For TiAl (P4/mmm), the aim is to find the biaxial strain in the (001) plane at which the minimum optical phonon frequency comes to 272.57 cm⁻¹ within 0.40 cm⁻¹. Calculations with PBEsol, carried out in VASP 6.6.1, settle the matter. The calculations, however, can be carried out only at the settings -1.5, 0, +1.5 and +3 %, and the answer must therefore be sought among these values.

At 0 %, the starting point, the result is 271.49 cm⁻¹. As the result is too low and one run is not enough to tell the direction, we try +1.5 % next, which gives 272.80 cm⁻¹. This lies within the tolerance, and the search ends here. An interpolation between the runs places the point of exactly 272.57 cm⁻¹ at about +1.24 %.